The question here is which biaxial strain in the (001) plane gives CaLiMg2 (P4/mmm) a volume per atom of 26.259 Å³, within 0.060 Å³, and we settled it with PBE calculations in VASP. Calculations are available only at 0, +1.2, +2.4 and +3.6 %, so the answer is limited to these settings.

The first run, at 0 %, gives 25.829 Å³. Given that stretching a crystal usually gives it more volume, a value that is too low points toward +2.4 %, and the run there gave 26.647 Å³. By a linear estimate from the last two results the target lies near +1.3 %, so the next run was at +1.2 %, the closest available, giving 26.253 Å³. This is within the tolerance, which ends the search after three runs.